# Screening crystals of two elements by shear modulus

14 crystals of two elements are candidates. Target shear modulus: 89.02 GPa, within 3.00 GPa. Each is calculated in turn with PET-OMat-S in UPET. Each candidate already has a calculated volume per atom, listed below.

```
candidate    structure  volume per atom (Å³)
Al6In             C2/m                 18.24
SiSn              Pmma                 27.70
GeSn              P3m1                 30.19
SrSi2           P4_332                 23.53
Si9Pb              R3m                 22.10
TaFe         CsCl type                 14.37
ScAl2      cubic Laves                 18.20
AlFe3            Fm-3m                 11.75
Ta3Fe            Fm-3m                 16.16
EuB6             Pm-3m                 10.28
Ti3Ga            Fm-3m                 16.45
CrW4              R-3m                 15.35
Ge3C              P2/m                 18.09
Tl2Pt           I4/mcm                 23.53
```

In earlier results for crystals of two elements, the shear modulus is mostly lower when the volume per atom is larger. This is used to pick candidates.

First candidate: Ge3C, shear modulus 45.01 GPa.

The result is too low, so EuB6 follows, its volume per atom smaller at 10.28 Å³. Result 86.93 GPa.

This is the crystal sought, found after two runs.